Which of 11 crystals of four elements has a mean nearest-neighbour distance of 2.3784 Å, to within 0.0200 Å? We calculate the mean nearest-neighbour distance one candidate at a time with RPBE in VASP. The mean atomic mass is already known for every candidate and is listed below.

| candidate | mean atomic mass (u) |
|---|---|
| LaFe2BiO6 (R3) | 56 |
| ZrHfPb2O6 (P4/mmm) | 78 |
| WMo2TeO12 (P4) | 43 |
| Ni2PdSi4Ge (Pm) | 51 |
| SrHfAl2O6 (R32) | 42 |
| AlGaInP3 (P3m1) | 51 |
| ScAl2GaO6 (I-42m) | 26 |
| Ti2AlMoC2 (P6_3mc) | 40 |
| Cs2TaNbS6 (Fm-3m) | 73 |
| Na2LaLuO4 (I-4m2) | 53 |
| Ni2PdPtSi4 (Pm) | 66 |

In earlier results for crystals of four elements, a higher mean atomic mass usually came with a larger mean nearest-neighbour distance. The search makes use of this.

Our first choice is Cs2TaNbS6, with a result of 2.6958 Å. This is too high, so we go to a crystal with a lower mean atomic mass: Na2LaLuO4, whose mean atomic mass is 53 u. It gives 2.3254 Å. A linear estimate from the last two results places the target near a mean atomic mass of 56 u. The closest remaining candidate is LaFe2BiO6, with 56 u. It gives 2.0616 Å. This goes against the rule of thumb, since LaFe2BiO6 moved away from the target. The mean atomic mass is clearly not the only factor, and the search goes on. We need a higher value, so we choose Ni2PdPtSi4 with its higher mean atomic mass of 66 u. It gives 2.3762 Å. The search ends here, since this crystal is the one sought.